Using PW91 in GPAW, the effective electron mass is calculated candidate by candidate until one of the 12 crystals of four elements comes within 0.050 mₑ of 0.364 mₑ. For the crystal structures, a prior relaxation with PBE was used.

The table below lists the band gap of each candidate, taken from earlier calculations.

| candidate | band gap (eV) |
|---|---|
| BaLi2SnSe4 (I-42m) | 1.6 |
| Si8GeSnC10 (C222) | 1.4 |
| ZrTiSn2O6 (P4mm) | 1.6 |
| K2Pb2SbP (P3m1) | 0.3 |
| Hf2SiSnO8 (Cmm2) | 2.8 |
| Li2TaAsO6 (R3) | 2.7 |
| Li2TaSbO6 (R3) | 3.0 |
| LiHf2BiO6 (C2/m) | 3.2 |
| AgHgAsS3 (Cc) | 1.2 |
| ZrTiSn2O6 (R3m) | 2.1 |
| AlGa2InO6 (Cm) | 1.7 |
| MgCdPb2O4 (Pm) | 2.0 |

Guided by earlier results for crystals of four elements, the search assumes that a larger band gap mostly means a larger effective electron mass.

The search begins with MgCdPb2O4, which gives 0.601 mₑ. Since the value is above the target, a candidate with a smaller band gap is chosen: ZrTiSn2O6 (P4mm), at 1.6 eV. Its result is 0.351 mₑ. Here the search is complete. This is the crystal that matches 0.364 mₑ.